Searching films that contain magnesium for a chosen ionisation energy

Among 10 films that contain magnesium, find one with an ionisation energy of 5.461 eV to within 0.070 eV. Each candidate needs its own PBE calculation in GPAW 26.7.0. The geometries come from an earlier relaxation with r2SCAN. Each candidate's band gap is already known from earlier work. Here they are.

```
candidate        crystal structure    film  band gap (eV)
MgGeN2(11-20)                  R3m   9.6 Å          0.773
MgHgTeSe(11-20)                R3m   8.9 Å          1.477
MgSe(001)                rock salt   5.4 Å          2.382
MgCd2Te2Se(010)                 Cm  11.2 Å          1.678
MgS(001)                 rock salt  15.5 Å          2.835
MgZn2Se3(010)                 Imm2  18.3 Å          1.934
MgSb2O6(100)              P4_2/mnm   4.7 Å          1.916
KMgBi(100)                  P4/nmm  12.2 Å          0.438
MgPbS2(010)                   Pmmn  14.2 Å          1.392
MgCdSeS(11-20)                P3m1   8.3 Å          2.347
```

We use a rule from earlier results for films that contain magnesium. A larger band gap usually comes with a higher ionisation energy. This guides the choice.

MgPbS2(010) comes first. Its ionisation energy is 4.671 eV. Too low. The next candidate should have a larger band gap. We take MgSb2O6(100) (1.916 eV), which gives 7.973 eV. Drawing a straight line through the last two results suggests a band gap of about 1.517 eV. Next is MgHgTeSe(11-20), which comes nearest with 1.477 eV. It returns 5.451 eV. So this crystal is the one sought. We stop here.